**Screening crystals of space group C2/m that contain oxygen by Young's modulus**

This search looked for a Young's modulus of 181.1 GPa, within 5.0 GPa, among 11 crystals of space group C2/m that contain oxygen. The Young's modulus was computed candidate by candidate with PBE in the unnamed plane-wave code. The volume per atom of each candidate was known from earlier calculations and is listed below.

```
candidate   volume per atom (Å³)
Li3AlGa2O6                   8.9
Cd2P2O7                     13.0
Cd2As2O7                    14.4
ZrHfO4                      14.5
GaInO3                      12.8
NaMnO2                      11.4
Cd2Sb2O7                    16.3
Mg4Zn3O7                     9.9
Cd2Bi2O7                    17.5
Li2TiCoO4                    9.2
ZrTiZn2O6                   12.8
```

Earlier data on crystals of space group C2/m that contain oxygen linked a larger volume per atom with a lower Young's modulus in most cases. This relation, limited to crystals of space group C2/m that contain oxygen, directed the search. Candidate 1, NaMnO2, gave a Young's modulus of 135.0 GPa. Below target, so the search moved to a smaller volume per atom: Li2TiCoO4 (9.2 Å³) gave 156.0 GPa. Since the value fell short of the target, Li3AlGa2O6 was chosen for its smaller volume per atom of 8.9 Å³. Its result was 196.6 GPa. After three runs, no crystal was found. The results and the search rule placed the volume per atom of the wanted crystal between 8.9 Å³ and 9.2 Å³, and none of the remaining candidates lay in that interval. The nearest value came from Li3AlGa2O6, with 196.6 GPa.